This part of the report searches 10 crystals that contain gallium for one with a volume per atom of 15.941 Å³, within 0.600 Å³, and the volume per atom of each candidate is calculated in turn with PBEsol in the unnamed plane-wave code. The following table gives the mean atomic mass of each candidate, which was known before the search.

| candidate | structure | mean atomic mass (u) |
|---|---|---|
| SrGa3Pt | I4mm | 98 |
| GaAlP2 | P4/mmm | 40 |
| Na2GaNiF7 | Imma | 28 |
| Ga3Te4 | Fd-3m | 103 |
| TaGaCd2P4 | Pmm2 | 75 |
| Ga2In2Sb3P | Cm | 96 |
| GaIn5SbN5 | P3m1 | 70 |
| MgGaInS4 | R3m | 48 |
| ScGa3N4 | P-43m | 39 |
| YScAlGaN4 | Pm | 36 |

Earlier results for crystals that contain gallium show that those with a higher mean atomic mass mostly also have a larger volume per atom, and this trend was used to guide the choice of candidates. The search begins with GaIn5SbN5, for which the calculation gives 17.085 Å³. As this is too high, a crystal with a lower mean atomic mass was needed, so MgGaInS4 (mean atomic mass of 48 u) came next and gave 21.387 Å³. This does not fit the rule of thumb, since the result for MgGaInS4 is further from the target, which means that more than the mean atomic mass is involved, and the search continues. Because the last result is too high, Na2GaNiF7 was taken next, as its mean atomic mass of 28 u is lower, and the calculation gives 12.274 Å³. According to a straight line through the last two results, a mean atomic mass of about 36 u should meet the target. The closest of the remaining crystals is YScAlGaN4, with 36 u, which gives 13.133 Å³. The result is too low, which points to a higher mean atomic mass. The next candidate is therefore GaAlP2, with a mean atomic mass of 40 u, and it gives 16.258 Å³. This value is sufficiently close to the target, so this crystal is the one the search was aiming for.